For MgB2 (P6/mmm), the aim is to find the biaxial strain in the (11-20) plane at which the maximum zone-centre phonon frequency without LO shift becomes 703.82 cm⁻¹, within 1.00 cm⁻¹. This was done with PBEsol, using the unnamed plane-wave code. Keep in mind that we can run it at -2.4, -1.6, -0.8 and 0 %, and at no other setting.

The first setting tried was 0 %, and it gave 693.84 cm⁻¹.

The first run was at one end of the available settings, and its result came out too low. That leaves only the settings on one side, so the next run used -0.8 %, which gives 700.56 cm⁻¹.

The direction was right, but the step was too small. The next run, at -1.6 %, gave 707.42 cm⁻¹.

The closest result comes from -0.8 %, at 700.56 cm⁻¹, and it still lies outside the tolerance. The target of 703.82 cm⁻¹ sits between the results for -1.6 % and -0.8 %, two neighbouring settings, and a straight line between those results would reach it at about -1.18 %.